# Crystals that contain titanium screened for a wanted maximum zone-centre phonon frequency without LO shift

Which of 12 crystals that contain titanium has a maximum zone-centre phonon frequency without LO shift of 327.6 cm⁻¹, within 20.0 cm⁻¹? We calculated the maximum zone-centre phonon frequency without LO shift with SevenNet-0 in SevenNet 0.13.0, one candidate at a time.

For each candidate, the mean nearest-neighbour distance is known from earlier calculations, as shown in the following table.

| candidate | structure | mean nearest-neighbour distance (Å) |
|---|---|---|
| Ti2GaCuO6 | R3 | 1.92 |
| KLaTi2O6 | Amm2 | 2.07 |
| TiIr3O8 | Cmmm | 1.98 |
| ZrTi2Pb3O9 | P4mm | 2.05 |
| CsYTi2O6 | P4/mmm | 2.12 |
| TiNbSiGe | Pm | 2.55 |
| HfTi2N2O | I4mm | 2.11 |
| Ti3SiSe8 | C2/m | 2.49 |
| Ti2AlO5 | Cmcm | 1.90 |
| TiTaCo2 | P4/mmm | 2.57 |
| TiNbCo6 | P4/mmm | 2.55 |
| Ba2TiNbSe6 | P-3m1 | 2.79 |

Among crystals that contain titanium, a larger mean nearest-neighbour distance mostly goes with a lower maximum zone-centre phonon frequency without LO shift, according to earlier results. This trend guided the search.

The first calculation, for KLaTi2O6, gives 687.6 cm⁻¹.

To lower the result, we chose TiNbSiGe, whose mean nearest-neighbour distance is larger (2.55 Å). This gives 341.0 cm⁻¹.

This is the crystal that was sought.